Calculations with PBEsol in VASP are used to identify the biaxial strain in the (0001) plane that brings the band gap of AlN (wurtzite) to 4.1 eV, within 0.1 eV. Calculations can be performed only at the following settings: -2.25, -1.5, -0.75 and 0 %.

A first calculation is carried out at −0.75 % and returns 4.3 eV. The result lies above the target. Since one run alone does not show which way to go, a further calculation follows at 0 %. It yields 4.1 eV. The value falls within the accepted tolerance, which brings the search to an end after two runs.